A target bulk modulus among crystals of the CsCl type

The task is to find a crystal with a bulk modulus of 100 GPa, within 7 GPa, among 10 crystals of the CsCl type. Each candidate is calculated separately with SevenNet-l3i5 in SevenNet 0.13.0.

The following table gives the mean nearest-neighbour distance of the candidates. The values come from earlier calculations.

```
candidate  mean nearest-neighbour distance (Å)
SrHg                                     3.484
MgPd                                     2.762
MgAg                                     2.889
HfCu                                     2.802
TiCu                                     2.667
RuSi                                     2.546
LuAu                                     3.060
NbW                                      2.810
CoGe                                     2.522
PtSn                                     2.928
```

Among crystals of the CsCl type, a larger mean nearest-neighbour distance has in earlier results mostly gone together with a lower bulk modulus. The search draws on this tendency.

For MgAg, the first candidate, the calculation yields 63 GPa. The result falls short of the target. We therefore turn to MgPd, whose mean nearest-neighbour distance of 2.762 Å is smaller. Its value is 97 GPa. This value is close enough to the target of 100 GPa. The search among the crystals ends here.